Aim: find the biaxial strain in the (100) plane at which ZrPtS4 (P2/m) has a minimum direct gap of 0.66 eV, within 0.01 eV. Method: LDA (VWN), run in FLEUR MaX-R8.1. Crystal structures were relaxed with PBE+D3(BJ) before these calculations. No setting other than -4.5, -3, -1.5 and 0 % can be run.

A first run is made at 0 %. It gives 0.69 eV. The first run used the setting at one end of the range, and its value was too high. Only settings on one side remain, so −3 % is next. It gives 0.63 eV.

A straight line through the two latest points meets the target at roughly −1.5 %. Next is −1.5 %, the nearest available, giving 0.66 eV. That meets the target of 0.66 eV within the tolerance, so no further runs are needed.